This memo describes a search for the biaxial strain in the (001) plane at which MnFe2Ni3 (P2/m) has a strain normal to the plane of 0.75 %, within 0.08 %. Each run is a calculation with PBEsol in VASP. Calculations can be run only at the following settings: -2, -1, +1 and +2 %.

At +2 %, the first calculation gives -0.77 %. With the result too low, the choice of the next setting follows from the fact that a crystal that is stretched in a plane usually gets thinner across it. Running +1 % gives -0.44 %.

A linear estimate from the last two runs puts the target at about -2.6 %. We run the nearest available setting, -2 %, and get 0.78 %. That is within the accepted range of the target, so the search finishes here.

The following table gives each run in turn, in the same order as the calculations were done.

```
strain (%)  normal strain (%)
2                       -0.77
1                       -0.44
-2                       0.78
```